The aim is to find the biaxial strain in the (001) plane at which Ti2VMn2Zn3 (Amm2) has a density of 6.56 g/cm³ within 0.01 g/cm³, using MACE-MPA-0 calculations in MACE 0.3.16. Runs are available only at 0, +1, +2 and +3 %.

The search starts at +3 %, where the value is 6.46 g/cm³. The last result is too low. Given that stretching a crystal usually lowers its density, the search continues with +1 %. The result there is 6.53 g/cm³. The last two results, joined by a straight line, point to about +0.1 %. We run the nearest available setting, 0 %, and obtain 6.56 g/cm³. The result matches the target of 6.56 g/cm³ within the tolerance, so the search stops after three runs.

The following table gives every run in the sequence in which it was carried out.

```
strain (%)	density (g/cm³)
3	6.46
1	6.53
0	6.56
```